Here is a search problem. Which of these 9 films with (10-10) faces that contain selenium has an ionisation energy of 6.39 eV to within 0.06 eV? We answer it with GPAW 26.7.0 at the HSE06@PBE level, one candidate after another. All crystal structures were first relaxed with PBEsol, and the calculations were then done on those structures.

We start from the band gap of the candidates, which earlier calculations provide:

| candidate | crystal structure | film | band gap (eV) |
|---|---|---|---|
| Zn4TeSe3(10-10) | – | 14 Å, Te at the surface | 1.87 |
| CdSe(10-10) | wurtzite | 18.6 Å | 1.74 |
| Zn2CdSe3(10-10) | P6_3mc | 7.1 Å | 2.41 |
| Al5InSeC3S2(10-10) | – | 10 Å, In at the surface | 1.72 |
| Si5Se2O8(10-10) | – | 7 Å, Se at the surface | 2.56 |
| Sn3Te2Se(10-10) | P-3m1 | 15.1 Å | 0.27 |
| Zn4Se3S(10-10) | – | 14 Å, S at the surface | 2.77 |
| Cd3Te2Se(10-10) | – | 12 Å, Se at the surface | 1.86 |
| Pb6SeS5(10-10) | P-3m1 | 3.6 Å | 1.49 |

This trend holds for films with (10-10) faces that contain selenium in earlier results: a larger band gap mostly comes with a higher ionisation energy. It helps us decide which candidate to try.

1. We start with Si5Se2O8(10-10), which gives 6.83 eV.
2. That's above the target. Next is Zn4TeSe3(10-10), whose band gap is smaller at 1.87 eV, and it gives 5.35 eV.
3. From the last two results, a straight line points to a band gap of about 2.35 eV. Among those left, Zn2CdSe3(10-10) is closest with 2.41 eV. The calculation gives 6.16 eV.

The search ends without finding a suitable crystal. By our rule and the values computed so far, the band gap should lie between 2.41 eV and 2.56 eV, yet none of the remaining candidates falls there. The closest result was for Zn2CdSe3(10-10), which gave 6.16 eV.